## Searching crystals of three elements for a target band gap

Which of 13 crystals of three elements has a band gap of 1.842 eV, within 0.200 eV? The band gap is calculated for one candidate at a time with PBE0@PBE in GPAW. The crystal structures had been relaxed with PBE before these calculations. The mean atomic mass of each candidate is known in advance and given below.

| candidate | structure | mean atomic mass (u) |
|---|---|---|
| SiCO4 | F-43m | 17.3 |
| HfSiO4 | Cmmm | 45.1 |
| Al3Ga2As5 | Imm2 | 59.5 |
| ZrSiO4 | I4_1/amd | 30.6 |
| HfSO | P2_13 | 75.5 |
| GaInP2 | R3m | 61.6 |
| LuAlO3 | Cm | 50.0 |
| ZnPbO2 | P3_121 | 76.1 |
| WTeO6 | I4/m | 50.9 |
| ZnSeO4 | Cmcm | 34.7 |
| AgBiS2 | R-3m | 95.2 |
| CdSn2O3 | C2/m | 66.3 |
| HfPtSi | half-Heusler | 133.9 |

The choice follows a trend from earlier results for crystals of three elements: where the mean atomic mass is higher, the band gap is mostly smaller. The search starts with Al3Ga2As5, which yields 2.378 eV. This is too high, so the next candidate has a higher mean atomic mass: CdSn2O3, at 66.3 u. It gives 2.496 eV. Contrary to what its mean atomic mass suggests, the value for CdSn2O3 moved away from the target. Factors other than the mean atomic mass matter, and the search goes on. To bring the value down, the next choice has a higher mean atomic mass: HfSO, with 75.5 u, giving 4.835 eV. The rule of thumb fails for HfSO, whose result is further from the target. Since the mean atomic mass does not tell the whole story, the search continues. To bring the value down, the next choice has a higher mean atomic mass: AgBiS2, with 95.2 u, giving 1.738 eV. This is the crystal the search was looking for. It took four runs.